Goal: a minimum optical phonon frequency of 123.87 cm⁻¹ ± 4.00 cm⁻¹ among 14 crystals of space group F-43m that contain gold. Candidates are calculated one by one (PET-OMat-S, UPET).

The table lists the volume per atom of every candidate, as known from earlier calculations.

```json
[
  {"candidate": "ScHfGaAu", "volume per atom (Å³)": 19.39},
  {"candidate": "YMgInAu", "volume per atom (Å³)": 22.37},
  {"candidate": "LiInCuAu", "volume per atom (Å³)": 15.94},
  {"candidate": "AuHg2Bi", "volume per atom (Å³)": 24.56},
  {"candidate": "AgAu2Pd", "volume per atom (Å³)": 17.28},
  {"candidate": "ZnNiCuAu", "volume per atom (Å³)": 13.65},
  {"candidate": "LiAlAgAu", "volume per atom (Å³)": 16.22},
  {"candidate": "LiAgAuSn", "volume per atom (Å³)": 18.49},
  {"candidate": "In2AuBi", "volume per atom (Å³)": 26.24},
  {"candidate": "Ag2AuBi", "volume per atom (Å³)": 21.22},
  {"candidate": "LiMgAuPd", "volume per atom (Å³)": 16.29},
  {"candidate": "ScZrGaAu", "volume per atom (Å³)": 19.73},
  {"candidate": "Cu2AuSn", "volume per atom (Å³)": 16.52},
  {"candidate": "InAuPdSn", "volume per atom (Å³)": 20.62}
]
```

Guide: for crystals of space group F-43m that contain gold, earlier results show a lower minimum optical phonon frequency mostly where the volume per atom is larger.

First: In2AuBi, giving 31.53 cm⁻¹. Too low. Next is Cu2AuSn, whose volume per atom is smaller (16.52 Å³). Result: 85.97 cm⁻¹. The result is too low. ZnNiCuAu, with the smaller volume per atom of 13.65 Å³, follows and gives 122.55 cm⁻¹. This matches 123.87 cm⁻¹ within the tolerance, so this crystal is the one looked for.